Finding the strain along [11-20] under uniaxial stress at which SrMgS2 (R-3m) reaches a target volume per atom

The aim is to find the strain along [11-20] under uniaxial stress at which SrMgS2 (R-3m) has a volume per atom of 22.575 Å³, within 0.010 Å³. Each run is an LAK calculation in VASP. Only the settings -1, 0, +1 and +2 % are available for runs.

Run 1, at +2 %: 22.776 Å³. The result so far is too high, and stretching a crystal usually gives it more volume. This points to +1 %. Result: 22.673 Å³. A linear estimate from the last two runs puts the target near 0.0 %. The next run is at 0 %, the closest setting available, and gives 22.576 Å³. That meets the target of 22.575 Å³. Search complete.